We search for the strain along [1-100] under uniaxial stress that brings the minimum direct gap of AlN (wurtzite) to 4.22 eV within 0.02 eV, using PBEsol in CP2K 2026.2. The available runs cover -3, -1.5, 0, +1.5 and +3 % and no settings in between.

A first calculation at 0 % returns 4.34 eV.

Too high. Since one point does not fix the direction, a second run at +1.5 % follows and yields 4.23 eV.

The target is met at +1.5 %, where the value is 4.23 eV. The search uses two runs.